Our question is this: which pressure brings the lattice parameter c of Sr2ZrTiO6 (Amm2) to 5.6771 Å, to within 0.0060 Å? To find out, we run calculations with PBEsol in VASP 6.6.1. The available settings are 0, 2, 4, 6 and 8 GPa, and runs can only be done at these values.

We start at 0 GPa and get 5.7916 Å. The value so far is too high. Since pressure usually shortens the lattice parameters, the next run uses 2 GPa, and it gives 5.7565 Å.

The linear estimate from the last two runs is about 6.5 GPa. The closest setting we can use is 6 GPa, which gives 5.6944 Å. With a straight line through the two latest results, we expect the target near 7.1 GPa. The nearest setting we have is 8 GPa, and there we get 5.6668 Å. No setting hits the target of 5.6771 Å. It falls between the results for 6 GPa and 8 GPa, which sit next to each other, yet both miss by more than the tolerance. The nearest result comes from 8 GPa: 5.6668 Å. Drawing a straight line between the two gives an estimate of about 7.3 GPa.